The band gap of crystals of three elements and a search for a target value

The question is which of 14 crystals of three elements has a band gap of 0.50 eV, within 0.05 eV. The band gap is calculated for one candidate at a time, with optB88-vdW in SIESTA. All structures had already been relaxed with r2SCAN+D3(BJ). This is a different method from the one used for the values.

We know the mean atomic mass of each candidate in advance. The table shows these values.

```
candidate	mean atomic mass (u)
Mo2SeS3 (Imm2)	61.18
Sn2Se3S (Pc)	84.40
ZnSn5O6 (P4mm)	62.91
NbW3Se8 (Pmm2)	106.35
Pt2SnSe6 (P-3m1)	109.19
GaInS2 (P6_3mc)	62.17
Mo2SeS3 (P2_1/m)	61.18
HfSeS (P2_1/m)	96.51
GaInSe2 (P3m1)	85.62
HfPtTe4 (P2/m)	147.33
B2PN (Amm2)	16.65
Ga8Se5S3 (Cm)	65.55
CdSn5O6 (P4mm)	66.83
HfTeSe (P2_1/m)	128.35
```

Earlier results for crystals of three elements help here. In them, mean atomic mass and band gap mostly move in opposite directions. The choice of candidate follows from this.

First, NbW3Se8 is calculated. Its band gap is 0.00 eV.

Since the result is too low, the next candidate has a lower mean atomic mass. It is Ga8Se5S3, whose mean atomic mass is 65.55 u. The calculation gives 1.21 eV.

A straight line through the last two results puts the target at a mean atomic mass of about 89.49 u. Among the remaining candidates, GaInSe2 comes nearest, at 85.62 u. It gives 0.52 eV.

The value meets the target of 0.50 eV. The search ends with this crystal.